The aim is to find the thickness of a film with (111) faces at which the mean nearest-neighbour distance of Al3Ag (Cu3Au type) reaches 2.791 Å, to within 0.002 Å. This is answered with EAM calculations in LAMMPS. Calculations can be run only at the following settings: 4.7, 9.4, 14.1 and 18.8 Å.

A first calculation at 9.4 Å returns 2.819 Å.
That is too high, but which way to go is not yet known from one run. A trial at 14.1 Å gives 2.831 Å.
The change was in the wrong direction. A run on the opposite side, at 4.7 Å, gives 2.790 Å.
That lies within tolerance of the target of 2.791 Å, and the search stops after three runs.